Crystals of space group Cmm2 that contain selenium screened for a given minimum direct gap

The question was which of 8 crystals of space group Cmm2 that contain selenium would give a minimum direct gap of 1.090 eV, with a tolerance of 0.040 eV. Candidates were calculated one after the other with PBE in VASP.

We started from the volume per atom of the candidates, which earlier calculations had already provided, as given below.

| candidate | volume per atom (Å³) |
|---|---|
| Zn6Cd2Te2SeS5 | 24.23 |
| Zn2Hg3Pb3Se8 | 32.19 |
| TaCu3Se2S2 | 22.48 |
| Zn2BeCdTe2Se2 | 26.22 |
| VCu3Se2S2 | 21.23 |
| MgZn2CdTe2Se2 | 29.01 |
| Zn2CdSnTe2Se2 | 31.07 |
| NbCu3Se2S2 | 22.34 |

We used a trend seen in earlier results for crystals of space group Cmm2 that contain selenium: a larger volume per atom mostly went with a smaller minimum direct gap.

VCu3Se2S2 was taken first, and its minimum direct gap came out at 1.216 eV. The result was above the target, and we moved to a larger volume per atom with NbCu3Se2S2 (22.34 Å³), which gave 1.905 eV. NbCu3Se2S2 did not follow the rule of thumb, and its result ended further from the target. The volume per atom therefore did not fully decide the outcome, and we carried on. Because the last result was too high, MgZn2CdTe2Se2, with a larger volume per atom of 29.01 Å³, was calculated next and gave 0.872 eV. Since the value was too low, the next candidate had a smaller volume per atom. This was Zn2BeCdTe2Se2, with a volume per atom of 26.22 Å³, and it gave 1.116 eV. With 1.116 eV, Zn2BeCdTe2Se2 met the target, and the search ended after four runs.